Search over pressure for a target mean nearest-neighbour distance in AgBr (rock salt)

Using VASP with r2SCAN, we look for the pressure at which the mean nearest-neighbour distance of AgBr (rock salt) comes to 2.893 Å, to within 0.003 Å. Runs are possible only at 0, 1, 2 and 4 GPa.

Starting at 1 GPa yields 2.872 Å.

It is known that pressure usually brings the atoms closer together. With the current value too low, that points to 0 GPa, and the run there gives 2.892 Å.

This falls within the tolerance, so the search for 2.893 Å ends with two runs.